# Selection of a crystal from films with (11-20) faces by its surface energy

The question is which of 10 films with (11-20) faces has a surface energy of 2.44 J/m², within 0.07 J/m². The surface energy is calculated for one candidate at a time with PET-MAD-S 1.6 in UPET 0.3.1.

Values of mean nearest-neighbour distance known from earlier calculations are listed below for each candidate:

```
candidate          crystal structure   film  mean nearest-neighbour distance (Å)
InBSbN(11-20)                    R3m  9.0 Å                                 1.84
Ga2InSb2As(11-20)               P3m1  4.3 Å                                 2.55
VSiC2(11-20)                    P3m1  7.8 Å                                 1.85
ScGaN2(11-20)                   P3m1  5.0 Å                                 1.93
CdPbTeSe(11-20)                  R3m  4.4 Å                                 2.72
WMoN2(11-20)                   P-6m2  8.5 Å                                 2.11
ZrMoN2(11-20)                  P-6m2  9.0 Å                                 2.11
Cd2SeS(11-20)                   P3m1  6.4 Å                                 2.52
In2BAs3(11-20)                  P3m1  4.1 Å                                 2.30
In2AsN(11-20)                   P3m1  3.9 Å                                 2.18
```

Previous results on films with (11-20) faces were used as a guide. For these, a larger mean nearest-neighbour distance has mostly been accompanied by a lower surface energy.

For Ga2InSb2As(11-20), taken as the first candidate, 0.40 J/m² is obtained.

This is too low, so a crystal with a smaller mean nearest-neighbour distance is taken next: VSiC2(11-20), with a mean nearest-neighbour distance of 1.85 Å. It gives 2.42 J/m².

With the target of 2.44 J/m² matched within tolerance, the search ends at this crystal after two runs.